At which thickness of a film with (010) faces does the minimum direct gap of Cd4TeSeS2 (Cm) come to 2.16 eV, within 0.04 eV? I answered this with calculations using r2SCAN in VASP. Only 4.3, 6.4, 8.6 and 10.7 Å can be used as settings.

A first run at 10.7 Å results in 1.79 eV. The value from the first run, taken at an end of the range, was too low. The settings left to try all lie on the same side of it. Of these, 6.4 Å is next, with a result of 2.14 eV. That is close enough to the target of 2.16 eV, and no further runs were needed.